**Tuning the volume per atom of CsKTeCl6 (F-43m) through the strain along [110] under uniaxial stress**

For CsKTeCl6 (F-43m), where does the volume per atom hit 32.88 Å³, to within 0.02 Å³, as we vary the strain along [110] under uniaxial stress? We find out with PBE in GPAW 26.7.0. What we have to work with is a fixed set of settings, namely -2, -1, 0 and +1 %.

We start at -1 %, which gives 32.58 Å³.

The value so far is too low, and since stretching a crystal usually gives it more volume, the next setting to try is +1 %, which gives 32.87 Å³.

That is within the tolerance of the target, so the search stops here.